The task is to find out at which pressure the change in volume per atom of Se (C2/m) equals −1.94 %, within 0.20 %, using calculations with LDA in SIESTA. We can only run the calculations at the following settings: 1.5, 3, 4.5 and 6 GPa. Values in between are not available.

At 6 GPa, the first calculation gives −6.84 %.

Here is what we know so far: the first run used the end of the range, and its value is too low. The remaining settings all lie on one side of it. Trying 4.5 GPa next, we get −5.36 %.

A linear estimate based on the last two runs points to about 1.0 GPa. At 1.5 GPa, the nearest available setting, the result is −1.97 %.

Good, that lies within the tolerance of the target value. The search ends here.

Here are all the runs from this walkthrough, shown in the order we ran them.

<table>
<tr><th>pressure (GPa)</th><th>change in volume (%)</th></tr>
<tr><td>6</td><td>−6.84</td></tr>
<tr><td>4.5</td><td>−5.36</td></tr>
<tr><td>1.5</td><td>−1.97</td></tr>
</table>